### Selection from crystals that contain boron by minimum direct gap

The task is to find, among 11 crystals that contain boron, a crystal with a minimum direct gap of 2.507 eV, within 0.100 eV. Candidates are calculated one at a time with PBE+D3 in CP2K.

The volume per atom of each candidate is known from earlier calculations and is listed below.

\begin{tabular}{lr}
\hline
candidate & volume per atom (Å³) \\
\hline
Ga2BP3 (P3m1) & 17.55 \\
Al2GaBAs4 (Cm) & 21.15 \\
GaBPN (P3m1) & 11.87 \\
AlB5N6 (Amm2) & 10.08 \\
Ca4B3SbO10 (Cm) & 13.04 \\
BSb (zinc blende) & 18.15 \\
AlBAs2 (P3m1) & 18.40 \\
AlB3N4 (Imm2) & 10.20 \\
GaBAs2 (R3m) & 18.44 \\
BP (R-3m) & 11.62 \\
MgB2C2 (P-3m1) & 7.38 \\
\hline
\end{tabular}

In earlier results for crystals that contain boron, the minimum direct gap is mostly smaller when the volume per atom is larger. This relation is used to select the next candidate.

The first candidate is AlB5N6, with a calculated minimum direct gap of 3.060 eV.

With the result too high, the search turns to a larger volume per atom. GaBPN, with 11.87 Å³, gives 0.504 eV.

From a straight line through the last two results, the target corresponds to a volume per atom of about 10.47 Å³. The nearest candidate left is AlB3N4, with 10.20 Å³. It gives 3.142 eV.

Drawing a straight line through the two latest results gives a volume per atom of roughly 10.60 Å³. Among the candidates left, BP (11.62 Å³) is closest and gives 2.479 eV.

The search ends here, since this crystal meets the target within the tolerance.